# The biaxial strain in its plane that brings SnS2 (single layer) to a chosen electron affinity

The electron affinity of SnS2 (single layer) should come to 5.450 eV, within 0.007 eV. The question is which biaxial strain in its plane achieves this, and LDA calculations in GPAW settle it. The calculations could be run only at 0, +0.75, +1.5 and +3 %.

At +3 %, the first calculation yields 5.553 eV. The first run sat at one end of the range of settings, and its result came out too high. That leaves settings on one side only. The next run, at +0.75 %, gives 5.447 eV. This result is close enough to the target of 5.450 eV. The search is over after two runs. Between the runs, an interpolation puts exactly 5.450 eV at about +0.814 %.